Using PET-OMAD-S in UPET 0.3.1, we search for the pressure at which the density of AlAg (Cmmm) comes to 7.14 g/cm³, allowing a deviation of 0.03 g/cm³. The calculations cover only the settings 0, 2.5, 5 and 10 GPa.

We start the search at 2.5 GPa, which gives 6.98 g/cm³. The value so far is too low. Since pressure raises the density, the next run moves to 10 GPa, which gives 7.41 g/cm³.

A straight line through the two latest runs meets the target near 5.3 GPa. The closest setting on offer is 5 GPa. It returns 7.14 g/cm³. With this value inside the tolerance, the search stops. It takes three runs in all.